The formation energy of crystals that contain silicon and the selection of a candidate

The search covered 10 crystals that contain silicon, and the aim was a formation energy of -2.15 eV/atom, within 0.06 eV/atom. The formation energy was obtained for each candidate in turn with MS-B86bl in VASP. Values of the volume per atom, known for each candidate from earlier work, are given in the table below.

```
candidate,structure,volume per atom (Å³)
Si3SnO8,Pmmm,9.11
Ti2PdSi2,P4/mbm,14.79
NbW2Si6,C222,13.72
Zn2Si,antifluorite,16.82
TiTaSi2,Pmc2_1,14.95
SiSnAs2,I-42d,24.06
SiSn,P3m1,27.56
SiC,P3m1,10.48
Pd3RuSi8,Pm-3m,15.55
SiGe6O8,F-43m,16.86
```

Earlier results for crystals that contain silicon had shown that those with a larger volume per atom mostly had a higher formation energy, and this guided the choice.

1. The first candidate was SiSnAs2, whose formation energy came out at 0.13 eV/atom.
2. As the value was above the target, Si3SnO8 was calculated next, having a smaller volume per atom, 9.11 Å³. It gave -2.11 eV/atom.

This crystal matched the target, and the search was complete after two runs.